Among 11 crystals of space group Cm that contain phosphorus, one with a band gap of 1.243 eV, within 0.060 eV, is wanted. The calculations are done with PBE+D3 in GPAW 26.7.0, candidate by candidate. Before these calculations, the structures had been relaxed with another method, PBE. The following table shows the known mean atomic mass of each candidate.

| candidate | mean atomic mass (u) |
|---|---|
| Al2Ga3Sb2As2P | 69 |
| Al2Ga2InAs4P | 64 |
| Al2Ga2InAsP4 | 51 |
| Ga5In3SbAsP6 | 67 |
| AlIn3P4 | 62 |
| AlGa3Au2P6 | 68 |
| Ga4In4As3P5 | 70 |
| Al6As5P | 47 |
| Al2Ga2InP5 | 46 |
| Al2Ga2InAs2P3 | 55 |
| In8SbAsP6 | 81 |

We can narrow the search with a trend seen in earlier results for crystals of space group Cm that contain phosphorus: those with a higher mean atomic mass mostly have a smaller band gap.

We begin with Al6As5P. Its band gap comes out as 1.484 eV. Since the result is above the target, we look for a higher mean atomic mass. Al2Ga2InAsP4, at 51 u, gives 1.504 eV. The result for Al2Ga2InAsP4 went the wrong way, despite the rule of thumb. The mean atomic mass alone does not settle the question, so we keep searching. Since the result is above the target, we look for a higher mean atomic mass. Al2Ga2InAs2P3, at 55 u, gives 1.267 eV. The search ends with Al2Ga2InAs2P3, whose value of 1.267 eV meets the target.